The aim is to find, among 9 crystals that contain niobium, a crystal whose density equals 6.7 g/cm³ to within 0.3 g/cm³. Candidates are evaluated successively by PBEsol calculations with the unnamed plane-wave code.

For every candidate, the mean atomic mass is available beforehand and is summarized in the table.

\begin{tabular}{lrr}
\hline
candidate & structure & mean atomic mass (u) \\
\hline
Ta2NbPSe10 & Pmm2 & 91.1 \\
LaNb2AgO7 & I-4m2 & 49.5 \\
Nb2V2Si4As3P & I4mm & 54.6 \\
Ta2Nb & CdI2 type & 151.6 \\
NbGe2Sn & Pmm2 & 89.2 \\
ZrNbCN & P3m1 & 52.5 \\
Nb3Ru3Si2GeSn & Pm & 82.9 \\
YNbO4 & P2\_1 & 41.0 \\
Hf3Nb & Pmm2 & 157.1 \\
\hline
\end{tabular}

Within crystals that contain niobium, a higher mean atomic mass has mostly been found together with a higher density in previous results, and this observation informs which candidate is examined next.

Calculation of the density of Hf3Nb, the first candidate, gives 12.7 g/cm³.

This result is too high, so a crystal with a lower mean atomic mass is chosen next: Nb3Ru3Si2GeSn, with a mean atomic mass of 82.9 u. It gives 8.2 g/cm³.

Drawing a straight line through the last two points, the target corresponds to a mean atomic mass near 58.2 u. Of those left, Nb2V2Si4As3P is closest at 54.6 u, and its result is 6.2 g/cm³.

After three runs, no crystal satisfying the criterion was identified. The closest result is 6.2 g/cm³ for Nb2V2Si4As3P. According to the guiding rule and the data collected, the sought crystal should exhibit a mean atomic mass between 54.6 u and 82.9 u, and none of the candidates not yet examined lies there.